# Screening crystals of space group R3m for a chosen density

Which of these 12 crystals of space group R3m has a density of 5.38 g/cm³? We accept anything within 0.20 g/cm³ and check candidates one by one with vdW-DF-C09 calculations in SIESTA.

The mean atomic mass is known for each crystal on the list:

| candidate | mean atomic mass (u) |
|---|---|
| Al8SbAs2P5 | 40.15 |
| CoPdRu2Si8 | 49.35 |
| MoSeS | 68.99 |
| InSe | 96.90 |
| MoS2 | 53.36 |
| MgSn7O8 | 61.45 |
| GeBiSbSe4 | 102.75 |
| SnPb4TeSe4 | 139.10 |
| Ge2Sb2Te4S | 103.47 |
| GeSb2Se4 | 90.29 |
| BiSbTe2Se | 132.98 |
| SiC | 20.05 |

Earlier results for crystals of space group R3m show that those with a higher mean atomic mass mostly have a higher density, and we use this to guide the choice.

Our first choice is GeSb2Se4, and we get 5.78 g/cm³.

The result exceeds the target, so a lower mean atomic mass is needed. MoSeS has 68.99 u and gives 6.16 g/cm³.

That went the wrong way: MoSeS took us away from the target. The mean atomic mass is only a rough guide. To bring the value down, I turned to a crystal with a lower mean atomic mass. That was CoPdRu2Si8, at 49.35 u, which gave 5.56 g/cm³.

This is the crystal we were looking for, so the search ends here.